The task is to determine the pressure that brings the mean nearest-neighbour distance of V2RuMo (Heusler) to 2.6254 Å, allowing a deviation of 0.0009 Å. Each run is a MACE-MPA-0 calculation in MACE. Consider only 0, 1.5, 3, 4.5 and 6 GPa, since runs at any other setting are not possible here.

At 6 GPa, the calculation yields 2.6161 Å. The current result is too low. It is known that pressure usually brings the atoms closer together. The search therefore moves to 3 GPa, which gives 2.6251 Å. Since this agrees with the target 2.6254 Å within the tolerance, the search stops here.